### The volume per atom of YIn3 (Cu3Au type) as a function of biaxial strain in the (001) plane

The aim was to find the biaxial strain in the (001) plane at which the volume per atom of YIn3 (Cu3Au type) came to 24.27 Å³, within 0.02 Å³. The runs used PBEsol in the unnamed plane-wave code. Only a fixed set of settings was available for the simulations: 0, +0.5, +1 and +1.5 %.

A first calculation at 0 % yielded 23.79 Å³. The value so far was too low. Since stretching a crystal usually gives it more volume, the next run used +1 %, which gave 24.12 Å³. A straight line through the last two runs reached the target at about +1.45 %. The nearest available setting was +1.5 %, which gave 24.28 Å³. The value was within the tolerance of the target, which ended the search after three runs.

Each run mentioned above is listed here in the order in which it was done.

| strain (%) | volume per atom (Å³) |
|---|---|
| 0 | 23.79 |
| 1 | 24.12 |
| 1.5 | 24.28 |